A change in volume per atom of 2.3 %, within 0.2 %, is sought among 17 antimony-doped crystals. For this purpose, the candidates are calculated individually with the unnamed code at the PBE+D3(BJ) level.

For each candidate, the distance to the site's neighbours has been obtained in earlier calculations. These values are collected in the table below.

```
candidate   crystal structure                                                              defect  mean distance to neighbours (Å)
GaIn7TeSe7               P3m1                                          Sb-doped, cell of 64 atoms                            2.783
TaW3Se4S4                P3m1                                          Sb-doped, cell of 36 atoms                            2.721
WMo3Se3S5                  Cm                                          Sb-doped, cell of 24 atoms                            2.606
Pt2Se3S                  P3m1                                          Sb-doped, cell of 36 atoms                            2.630
Pt3Se4S2                 P3m1                                          Sb-doped, cell of 36 atoms                            2.641
HfSe2               CdI2 type                                          Sb-doped, cell of 27 atoms                            2.876
TaPt3Se6S2                 Pm                                          Sb-doped, cell of 36 atoms                            2.734
PtSnTe4                  P2/m                                          Sb-doped, cell of 24 atoms                            3.003
HfSnSe2S2                P3m1                                          Sb-doped, cell of 24 atoms                            2.901
Hf2TeSe2S                P3m1                                          Sb-doped, cell of 24 atoms                            2.957
W4SeS7                   P3m1                                          Sb-doped, cell of 48 atoms                            2.776
WMoS2O2                 P-6m2  Sb-doped, −1% biaxial strain in the (0001) plane, cell of 24 atoms                            2.236
Zr3Se4S2                   R3                                          Sb-doped, cell of 36 atoms                            2.899
WMo3S8                   Pmm2                                          Sb-doped, cell of 24 atoms                            2.770
MoTe2                  P2_1/m                                          Sb-doped, cell of 24 atoms                            2.744
W2Mo2SeS7                  Cm                                          Sb-doped, cell of 24 atoms                            2.540
ZrGeTe4                Cmc2_1                                          Sb-doped, cell of 36 atoms                            2.930
```

Earlier results for antimony-doped crystals show that those with a larger distance to the site's neighbours mostly have a smaller change in volume per atom. This was used to guide the choice of candidates.

For Sb-doped WMo3Se3S5, the first candidate, the change in volume per atom is calculated to be 3.8 %.

This result is too high, so a crystal with a larger distance to the site's neighbours is taken next: Sb-doped GaIn7TeSe7, with a distance to the site's neighbours of 2.783 Å. It gives 0.4 %.

The straight line through the latest two results reaches the target near a distance to the site's neighbours of 2.684 Å. Sb-doped TaW3Se4S4, whose distance to the site's neighbours of 2.721 Å is the closest of the remaining candidates, is calculated next and gives 2.2 %.

This crystal is thus the one sought, and no further candidates were calculated. In total, three runs were made.